# Finding the biaxial strain in the (001) plane that gives InSb (zinc blende) a wanted volume per atom

Question: at what biaxial strain in the (001) plane is the volume per atom of InSb (zinc blende) equal to 34.973 Å³, within 0.040 Å³? Method: PBEsol calculations with VASP. Only the settings 0, +1, +2 and +3 % are available for runs.

At 0 %, the first result is 34.676 Å³. The current value is too low. Since stretching a crystal usually gives it more volume, we choose +2 %, and the result is 35.268 Å³. Draw a straight line through the last two results: it hits the target near +1.0 %. The nearest setting we can use is +1 %, and it gives 34.971 Å³. That is close enough to the target of 34.973 Å³, and we are done after three runs.